Among 8 elemental crystals, we look for one whose net spin moment per atom equals 7.6 μB, within 0.3 μB, calculating one candidate after another with PBEsol in VASP 6.6.1.

Earlier calculations give the mean nearest-neighbour distance of each candidate, as listed below.

| candidate | structure | mean nearest-neighbour distance (Å) |
|---|---|---|
| Gd | hcp | 3.515 |
| Fe | P4_132 | 2.358 |
| Gd | bcc | 3.420 |
| Nd | fcc | 3.373 |
| Ti | Pm-3n | 2.627 |
| Er | fcc | 3.500 |
| Ni | P6_3/mmc | 2.445 |
| Co | Fd-3m | 2.394 |

Among elemental crystals, a larger mean nearest-neighbour distance mostly goes with a larger net spin moment per atom, according to earlier results. The search uses this to choose among the candidates. The first candidate is Er, with a net spin moment per atom of 2.2 μB. This is too low, so the next candidate has a larger mean nearest-neighbour distance: Gd (hcp), at 3.515 Å. It gives 7.6 μB. With this result, the crystal matches the target, and the search finishes.